For Al4Sb3P (P-43m), the question is at which strain along [111] under uniaxial stress the band gap reaches 0.803 eV, within 0.009 eV. Calculations with WC in SIESTA answer it one run at a time. Only the following settings can be computed: 0, +1, +2 and +3 %.

The first run, at 0 %, gives 0.847 eV. The first run already used a setting at one end of the available range, and its result came out too high. That leaves only settings on one side to try, so the next run uses +1 %. It gives 0.797 eV. The search ends at +1 %, where the result of 0.797 eV meets the target, after two runs.